We searched among 9 crystals of space group Cm that contain selenium for one with a formation energy of −0.873 eV/atom, within 0.030 eV/atom, calculating the formation energy with r2SCAN+rVV10 in VASP 6.6.1 for one candidate at a time. The known values of the mean atomic mass for the candidates are collected in the following table.

```
candidate	mean atomic mass (u)
MoTeSe	101
Mg2ZnCdSeS3	50
CdPbSe2	119
TiSn2Se2S4	63
Au3AsSeS2	116
ZnPbSe2	108
HgPbSe2	141
Al3AsSeS2	43
Sb3AsSeS2	83
```

Earlier results for crystals of space group Cm that contain selenium link a higher mean atomic mass to a higher formation energy in most cases, and this tendency served as a guide in choosing among them. The initial calculation, for Mg2ZnCdSeS3, gives −1.235 eV/atom. As the value lies below the target, the search continued with Sb3AsSeS2, which has a higher mean atomic mass of 83 u and gives −0.063 eV/atom. A straight line through the last two results puts the target at a mean atomic mass of about 60 u. Of those left, TiSn2Se2S4 comes nearest (63 u), and it gives −0.808 eV/atom. With the aim of reaching −0.873 eV/atom, the search was guided by a rule that, together with the values computed so far, narrows the mean atomic mass of the wanted crystal to between 50 u and 63 u. Since no candidate left untried has a mean atomic mass in this window, the search stops at this point. In three runs, the nearest value was −0.808 eV/atom, found for TiSn2Se2S4.